We calculate the band gap of CuCSN (R3m) with GLLB-SC in GPAW at several values of the biaxial strain in the (10-10) plane until it equals 4.02 eV within 0.01 eV. All structures had been relaxed with HSE06 first. Runs are possible only at -3, -2, -1 and 0 %.

The first run, at 0 %, gives 4.11 eV.

With the extreme setting the value is too high, which leaves settings on one side only. -2 % comes next and gives 4.03 eV.

The target of 4.02 eV is met within the tolerance, and the search stops here.